The question is which of 9 films with (100) faces that contain oxygen has an ionisation energy of 7.7 eV, within 0.1 eV. I calculate the ionisation energy for one candidate at a time with PBEsol in VASP 6.6.1. Known values of the mean nearest-neighbour distance, from earlier calculations, for each candidate:

| candidate | crystal structure | film | mean nearest-neighbour distance (Å) |
|---|---|---|---|
| AgBiTeO(100) | P4/nmm | 8.1 Å | 2.44 |
| MgZn2O3(100) | C2 | 4.8 Å | 1.89 |
| Hf5Se2O8(100) | – | 12 Å, Se at the surface | 2.11 |
| Sr2HfTiO6(100) | I4/m | 11.2 Å | 2.04 |
| Hf5S2O8(100) | – | 12 Å, S at the surface | 2.09 |
| SnSiO4(100) | I-4 | 5.3 Å | 1.71 |
| CsAuO(100) | Cmcm | 11.6 Å | 2.30 |
| Sr2TiSnO6(100) | I4/m | 8.4 Å | 2.04 |
| SrHfO3(100) | Pnma | 11.5 Å | 2.10 |

I guide the choice by a trend seen in earlier results for films with (100) faces that contain oxygen: those with a larger mean nearest-neighbour distance mostly have a lower ionisation energy. My first calculation is for Hf5Se2O8(100). It gives 5.3 eV. With the result below the target, I go to a smaller mean nearest-neighbour distance and calculate SnSiO4(100) (1.71 Å). It gives 7.7 eV. That matches the target of 7.7 eV within the tolerance, and I stop after two runs.